We want the biaxial strain in the (010) plane that brings the band gap of WMo3S8 (Pmm2) to 0.9 eV, give or take 0.1 eV. Calculations with LDA, run in SIESTA, are used to find it. Before these calculations, all structures were relaxed with r2SCAN+rVV10. The set-up allows 0, +1, +2 and +3 % only, so any answer has to come from one of these.

A first calculation at +2 % comes out at 0.5 eV.

Too low so far. A second run at 0 % is needed to see which way to move. Result: 0.9 eV. This meets the target of 0.9 eV to within the tolerance, and the search ends.